Matching a target longitudinal speed of sound among crystals that contain mercury

We search 11 crystals that contain mercury for one with a longitudinal speed of sound of 2.74 km/s within 0.05 km/s, calculating the longitudinal speed of sound with SevenNet-l3i5 in SevenNet for one candidate at a time. The table below lists the volume per atom of each candidate from earlier calculations.

```
candidate    structure  volume per atom (Å³)
MgCd2Hg3O6          Cm                16.900
CdHg4Se5          Imm2                30.723
Zn2HgO3             Cm                14.267
Zn2Hg2Se3S          Pm                26.214
ZnHg5Te3Se3         Cm                32.614
Hg6Se5S             R3                30.238
CdHg4S5           Imm2                26.956
HgSiSnO            R3m                23.870
Ta5NbHgSn         Pmm2                18.869
ZnHgTeSe          Pmm2                29.968
CdHg4Te5          Imm2                36.843
```

We rely on earlier results for crystals that contain mercury, in which a larger volume per atom mostly accompanies a lower longitudinal speed of sound, to select among the candidates.

The first candidate, HgSiSnO, gives 3.34 km/s. The value exceeds the target, and we choose ZnHg5Te3Se3, whose volume per atom is larger at 32.614 Å³. It gives 2.71 km/s. This crystal is the one sought, and the search ends.